Of 10 crystals that contain zirconium, one was sought with a minimum direct gap of 0.466 eV, within 0.100 eV. The minimum direct gap was calculated candidate by candidate, using optB88-vdW in CP2K 2026.2. Known beforehand, the mean atomic mass of each candidate is listed below.

```
candidate                  mean atomic mass (u)
ZrO2 (fluorite)                              41
NaLaZr2O6 (P4/mmm)                           44
ZrTiGe2O6 (R3m)                              38
ZrHfSn2O8 (Pmmm)                             53
ZrSeS (P2_1/m)                               67
ZrSn2Se3S3 (Cm)                              74
PbZrO3 (cubic perovskite)                    69
ZrTiS4 (P-3m1)                               45
ZrSnSe2S2 (P3m1)                             72
ZrHfGe2O8 (Pmmm)                             45
```

Earlier results for crystals that contain zirconium showed that those with a higher mean atomic mass mostly had a smaller minimum direct gap. This guided the choice of candidates.

1. First candidate: ZrHfSn2O8. Its minimum direct gap came out as 1.688 eV.
2. Too high, so a crystal with a higher mean atomic mass was taken next: PbZrO3 (mean atomic mass 69 u). It gave 2.463 eV.
3. The run on PbZrO3 did not follow the rule of thumb and took the result away from the target. Other factors besides the mean atomic mass were at work. The search went on. Result too high. Moved to a higher mean atomic mass with ZrSn2Se3S3 (74 u): 0.527 eV.

Its result lay within the tolerance, so this was the crystal looked for. The search ended after three runs.